Tuning the surface energy of TiO2 (Pbcn) by adjusting the thickness of a film with (001) faces

Calculations with Buckingham, run in LAMMPS, are used to find the thickness of a film with (001) faces that brings the surface energy of TiO2 (Pbcn) to 1.768 J/m², allowing 0.007 J/m² either way. Any answer has to come from a short list, since runs are available at 4.9, 7.3, 9.8 and 12.2 Å and nowhere in between.

The opening run is made at 12.2 Å and returns 1.898 J/m². The search began at an extreme setting, and the result came out too high. That leaves settings on one side only. Trying 7.3 Å next gives 1.886 J/m². The last step went the right way but not far enough, so the next run is at 4.9 Å, further on. It gives 1.767 J/m². This falls within the tolerance of the target, and the search ends after three runs.